Adjusting the biaxial strain in the (001) plane to set the strain normal to the plane of Ga5As4P (I-4)

Using GFN1-xTB in tblite 0.8.0, we look for the biaxial strain in the (001) plane at which the strain normal to the plane of Ga5As4P (I-4) equals 1.413 % to within 0.200 %. For this question the available settings are -1.5, -0.75, +0.75 and +1.5 %. Intermediate values cannot be run.

Our starting point is +0.75 %, which gives -0.750 %.

The result so far is too low, and a crystal that is stretched in a plane usually gets thinner across it. On that basis the search continues with -1.5 %, which returns 1.475 %. With this result inside the tolerance, the search is complete. It took two runs in total.